For BaTe (rock salt), the pressure is varied until the lattice parameter a equals 6.9023 Å within 0.0090 Å. Each run is a PBE+D3(BJ) calculation in ABINIT. The set of permitted settings is 0, 1, 2 and 3 GPa. Runs outside this set are not possible.

Run 1 at 0 GPa: 6.9649 Å. The current value is too high. Since pressure usually shortens the lattice parameters, the next run uses 2 GPa. It gives 6.8355 Å. The last two runs, joined by a straight line, give an estimate of about 1.0 GPa. The next run is at 1 GPa, the nearest setting available, and gives 6.8961 Å. The result meets the target of 6.9023 Å within tolerance. The search ends after three runs.